Finding the biaxial strain in the (010) plane that gives InAg2Sn (Cmmm) the wanted strain normal to the plane

The question is at which biaxial strain in the (010) plane the strain normal to the plane of InAg2Sn (Cmmm) reaches 0.8 %, within 0.2 %. We answer it with PBE calculations in Quantum ESPRESSO. The set of possible runs is limited to -2, -1, +1 and +2 %.

At +2 %, the first calculation comes out at -2.2 %. The current value is too low. It is known that a crystal that is stretched in a plane usually gets thinner across it. Following that, the next setting is +1 %, with a result of -1.0 %. Using a straight line through the two latest runs, we'd expect the target at about -0.5 %. We run the nearest setting, -1 %, and get 0.9 %. This result is within the tolerance, which ends the search.